In this example we search 9 crystals of two elements for a band gap of 0.74 eV, allowing 0.10 eV, and we calculate the band gap of one candidate at a time with r2SCAN+D4 in the unnamed code. The mean atomic mass of each candidate is known beforehand and is listed below.

```
candidate             mean atomic mass (u)
CdTe (rock salt)                     120.0
Sn2S3 (Pnma)                          66.7
PbS (rock salt)                      119.6
ZrO2 (Pnma)                           41.1
P3N5 (C2/c)                           20.4
Nb2O5 (C2/c)                          38.0
KH (zinc blende)                      20.1
Li2Se (antifluorite)                  31.0
TiO2 (Pbca)                           26.6
```

For crystals of two elements, earlier results suggest that the mean atomic mass and the band gap tend to move in opposite directions: a higher mean atomic mass mostly comes with a smaller band gap. This helps us choose among the candidates.

Our first choice is ZrO2, for which we obtain 3.45 eV. This is too high, so a crystal with a higher mean atomic mass is chosen next: CdTe, with a mean atomic mass of 120.0 u. It gives 0.00 eV. The straight line through the two most recent results reaches the target at a mean atomic mass of about 103.1 u. Choosing the nearest remaining crystal, PbS with 119.6 u, we find 0.63 eV. As the last result is too low, we pick Sn2S3, whose mean atomic mass of 66.7 u is lower, and find 0.94 eV. So the search comes to an end without finding the crystal. If the guiding rule holds, its mean atomic mass ought to lie between 66.7 u and 119.6 u, and the results gathered so far agree with that, but no candidate we have not yet tried has a mean atomic mass in this range. The closest value we obtained was 0.63 eV, for PbS.